## AlBAs2 (R3m): choosing the biaxial strain in the (0001) plane to reach a target minimum direct gap

The question here is at which biaxial strain in the (0001) plane the minimum direct gap of AlBAs2 (R3m) reaches 0.591 eV, within 0.007 eV. We answer it with PBE calculations in GPAW 26.7.0. Only the settings -2.25, -1.5, -0.75 and 0 % can be computed, and the search is restricted to these values.

The search begins at −0.75 %, with a result of 0.499 eV. This is too low, and one run does not tell us which way to go, so a second run is made at 0 %. It gives 0.447 eV. From the last two runs, a linear estimate gives about −2.08 %. At −2.25 %, the nearest available setting, the result is 0.588 eV. The result lies within the tolerance, which completes the search after three runs.